**A search over the strain along [100] under uniaxial stress for a desired volume per atom in W2MoSi6 (C222)**

The question considered here is which strain along [100] under uniaxial stress brings the volume per atom of W2MoSi6 (C222) to 13.825 Å³, to within 0.010 Å³. It is answered by calculations in GPAW with PBE. Runs were possible at 0, +0.8, +1.6 and +2.4 % only, and the discussion below is confined to these settings.

The search begins at 0 %, where the result is 13.624 Å³. At +1.6 %, the calculation gives 13.761 Å³. This setting was selected because the preceding value was too low and because stretching a crystal usually gives it more volume. Drawing a straight line through the two most recent results, the target would be met at approximately +2.35 %. The calculation is therefore made at +2.4 %, the nearest available setting, and gives 13.831 Å³. As this value is within the tolerance of the target, the search is concluded, having required three runs in total.